The question here concerns GaIn2Se3 (single layer): what share of Se replaced by S brings its lattice parameter a to 3.858 Å, give or take 0.008 Å? Calculations with PET-MAD-S 1.6, carried out in UPET, provide the answer. A run is possible at each of 0, 33.3, 50, 83.3 and 100 %, and these are the only settings we can use.

The search opens with a run at 83.3 %, and the result is 3.809 Å. This is too low, and a single run does not tell us which way to move, so a second run is made at 33.3 %. It gives 3.893 Å.

From the last two points, a straight line hits the target at about 54 %. Running at 50 %, as close as the settings allow, yields 3.862 Å. Since this is within the tolerance, no further runs are needed, and the search ends after three runs.

All of the calculations mentioned above appear in the table below, listed in the order in which they were run.

| share replaced (%) | a (Å) |
|---|---|
| 83.3 | 3.809 |
| 33.3 | 3.893 |
| 50 | 3.862 |